Runs with MACE-MPA-0 in MACE 0.3.16 are to find the share of Se replaced by Te at which the formation energy of GeSn2Se6 (single layer) is -0.19 eV/atom, within 0.02 eV/atom. The settings are limited to 0, 16.7, 66.7, 83.3 and 100 %.

The first setting, 66.7 %, gives -0.13 eV/atom. Too high. A second run at 0 % shows which way to go. It gives -0.27 eV/atom. The last two points, joined by a straight line, give about 38 %. Closest available is 16.7 %, giving -0.23 eV/atom. Between 16.7 % and 66.7 % the result crosses the target of -0.19 eV/atom, but both miss the tolerance, and there is no setting between them. Best result: -0.23 eV/atom, for 16.7 %. A straight line between the two reaches the target near 37 %.